**Volume per atom of YNiBi (half-Heusler) as a function of pressure**

The aim is to set the pressure so that YNiBi (half-Heusler) reaches a volume per atom of 21.289 Å³, to within 0.080 Å³. Calculations with PBEsol in VASP are used for this. Only a fixed set of settings is allowed: 0, 2, 4 and 8 GPa.

Run one, at 0 GPa, returns 21.743 Å³. The result so far is too high. Physics gives a guide here: pressure lowers the volume per atom. Following it, we choose 2 GPa and obtain 21.291 Å³. That lies within the tolerance. The search is complete after two runs.